The share of Sb replaced by Bi at which the lattice parameter b of Li3Sb (Fm-3m) reaches 4.6295 Å, within 0.0050 Å, was sought by calculations at the PBEsol level with VASP 6.6.1. Calculations can be performed only at the following settings: 0, 33.3, 66.7 and 100 %.

Initially, 0 % was used, and 4.5930 Å was obtained.

A value below the target was obtained in the first run, which used a setting at one end of the range. The search is therefore continued on the one remaining side, with 33.3 %. The result is 4.6285 Å.

This lies within the tolerance, and the search is ended.